### Targeting a given elastic constant C11 within crystals that contain niobium

Among 11 crystals that contain niobium, we seek one whose elastic constant C11 is 472 GPa within 10 GPa, calculating candidates one by one with PET-OMAD-S in UPET 0.3.1.

Earlier calculations provide the volume per atom of all candidates, as summarized below.

| candidate | structure | volume per atom (Å³) |
|---|---|---|
| ZrHfNbN3 | P3m1 | 11.2 |
| TaNb2C3 | P-3m1 | 11.0 |
| TaNb5C6 | P-6m2 | 11.3 |
| NbAl5 | P6_322 | 15.9 |
| NbCu3Te4 | P-43m | 25.3 |
| Ta3Nb3Ge2 | R32 | 16.7 |
| NbRhPb | half-Heusler | 20.0 |
| HfNbCN | P4/mmm | 11.3 |
| Ti2TaNbRu4 | P4/mmm | 14.8 |
| Nb3Ir | Pm-3n | 16.7 |
| Ti2Nb2CN3 | P4mm | 10.1 |

Within crystals that contain niobium, those with a larger volume per atom have mostly shown a lower elastic constant C11 in earlier results, and the selection follows this rule. The first candidate is NbCu3Te4, with an elastic constant C11 of 60 GPa. With the result below the target, the search moves to a smaller volume per atom and takes TaNb2C3 (11.0 Å³), which gives 462 GPa. This crystal is the one sought, which ends the search after two runs.